Out of 9 crystals of space group R3 that contain oxygen, the goal is one with an elastic constant C11 of 348.41 GPa, within 7.00 GPa. Candidates are calculated one after another with MACE-MPA-0 in MACE. Earlier calculations give the following volumes per atom for the candidates:

```
candidate,volume per atom (Å³)
KNaTaNbO6,14.7
LaAlBi2O6,14.8
YAlO3,11.8
Li4TaNbVBiO12,11.0
NiSiBi2O6,11.6
ScRu2BiO6,12.3
Sc2Al5InO12,9.9
Gd2AlGaO6,12.2
BaAl2SnO6,11.8
```

For crystals of space group R3 that contain oxygen, previous results suggest that the volume per atom and the elastic constant C11 tend to move in opposite directions. So a candidate with a larger volume per atom is likely to have a lower elastic constant C11. Starting with LaAlBi2O6, the result is 121.30 GPa. The result is below the target, so I moved to a crystal with a smaller volume per atom, namely Sc2Al5InO12 (9.9 Å³). That gives 370.61 GPa. That is too high, so the next candidate should have a larger volume per atom: Li4TaNbVBiO12, with 11.0 Å³. It gives 166.29 GPa. Here is where things stand after three runs: no match. The rule we searched by, together with what the runs gave, puts the volume per atom of the wanted crystal somewhere from 9.9 Å³ to 11.0 Å³. None of the remaining untried candidates sits in that range. Of everything computed, Sc2Al5InO12 came nearest, with 370.61 GPa.